9 crystals of space group Cmcm that contain chlorine are candidates. Target band gap: 2.6 eV, within 0.1 eV. Each is calculated in turn with HSE06 in VASP. Relaxation of the structures was done earlier, with PBE.

Candidates and their known mean atomic mass:

| candidate | mean atomic mass (u) |
|---|---|
| CsNaCl2 | 56.7 |
| RbSrCl3 | 55.9 |
| CsAgCl2 | 77.9 |
| CsKCl2 | 60.7 |
| LiH2ClO | 12.1 |
| PbBiClO2 | 96.7 |
| CsInCl2 | 79.7 |
| CsCuCl2 | 66.8 |
| CsSrCl3 | 65.4 |

Earlier results for crystals of space group Cmcm that contain chlorine show that those with a higher mean atomic mass mostly have a smaller band gap. This guides the choice.

1. The first candidate, CsCuCl2, gives 3.6 eV.
2. The result is too high, so CsInCl2 follows, its mean atomic mass higher at 79.7 u. Result 2.7 eV.

It is within tolerance, so this is the crystal sought.